The target is an ionisation energy of 7.391 eV, within 0.100 eV, among 13 films with (001) faces. Each candidate's ionisation energy is calculated in turn with HSE06@PBE in GPAW. The crystal structures had been relaxed with r2SCAN before these calculations.

Below is the band gap of each candidate, taken from earlier calculations.

| candidate | crystal structure | film | band gap (eV) |
|---|---|---|---|
| SrZrO3(001) | Pnma | 8.6 Å | 5.24 |
| Si3Ge2(001) | C2/m | 10.7 Å, H-capped | 1.90 |
| InCl(001) | Cmcm | 13.4 Å | 2.31 |
| PbF2(001) | Pnma | 7.6 Å | 5.71 |
| Li4PH(001) | I4_1/a | 6.0 Å | 2.29 |
| PtSnSe(001) | P2_13 | 9.5 Å | 0.94 |
| AlGaS3(001) | C2/m | 20.3 Å | 2.65 |
| Na4ZnCdS4(001) | I222 | 16.3 Å | 3.12 |
| NaBF4(001) | Cmcm | 10.4 Å | 10.04 |
| YN(001) | rock salt | 9.7 Å | 1.41 |
| MgZnO2(001) | – | 8 Å, Zn at the surface | 3.13 |
| SnS2(001) | Fd-3m | 10.4 Å | 1.82 |
| NaH(001) | rock salt | 21.5 Å | 4.09 |

For films with (001) faces, earlier results show a higher ionisation energy mostly in those with a larger band gap. The search follows this.

1. AlGaS3(001) comes first. The calculation gives 7.232 eV.
2. That is too low, so the next candidate has a larger band gap: Na4ZnCdS4(001), at 3.12 eV. It gives 5.558 eV.
3. Against the rule of thumb, Na4ZnCdS4(001) moved the value away from the target. The band gap evidently does not decide alone. I continued from there. Since the value is too low, the next choice is PbF2(001), whose band gap is larger at 5.71 eV. The result is 7.435 eV.

This is the crystal in question. The search is finished after three runs.